## Finding a crystal with a chosen maximum zone-centre phonon frequency without LO shift among crystals that contain gallium

The question: which of 10 crystals that contain gallium has a maximum zone-centre phonon frequency without LO shift of 668 cm⁻¹, within 20 cm⁻¹? The maximum zone-centre phonon frequency without LO shift is calculated with PBEsol in VASP 6.6.1, one candidate at a time.

Previous calculations already give one property for each candidate. That property is the mean nearest-neighbour distance. The table shows it.

| candidate | mean nearest-neighbour distance (Å) |
|---|---|
| AlGaInN3 (C2/m) | 2.106 |
| ScGaCuC2 (P-4m2) | 2.194 |
| AlGa3P4 (P-43m) | 2.358 |
| LuGaO3 (R3m) | 2.071 |
| Al2GaBiAs2 (I-4m2) | 2.523 |
| AgGaS2 (R3m) | 2.415 |
| ScGaAs2 (P3m1) | 2.513 |
| GaNi2Ru (Heusler) | 2.501 |
| AlGa2In3P6 (P31m) | 2.406 |
| GaNi3 (Cu3Au type) | 2.495 |

Earlier results for crystals that contain gallium show a trend. Those with a larger mean nearest-neighbour distance mostly have a lower maximum zone-centre phonon frequency without LO shift. We use this to guide the choice. The search begins with Al2GaBiAs2, which gives 353 cm⁻¹. We are below the target. We pick a crystal with a smaller mean nearest-neighbour distance. That is ScGaCuC2, with 2.194 Å, and it gives 526 cm⁻¹. The result is too low. LuGaO3 has a smaller mean nearest-neighbour distance, namely 2.071 Å. It comes out at 676 cm⁻¹. This is the crystal we were looking for. Its result matches the target, 668 cm⁻¹.